At what strain along [001] under uniaxial stress does the density of Ni4SiGe3 (Pmn2_1) reach 7.798 g/cm³, within 0.007 g/cm³? Calculations with PBEsol in VASP were used to find out. Bear in mind that we can only look at -3, -1.5, 0, +1.5 and +3 %, since those are the settings for which runs can be done here.

At +3 %, the starting point, the result is 7.739 g/cm³. The value so far is too low. Since stretching a crystal usually lowers its density, the next setting to try is 0 %, which gives 7.799 g/cm³. That is close enough to the target of 7.798 g/cm³, and the search ends.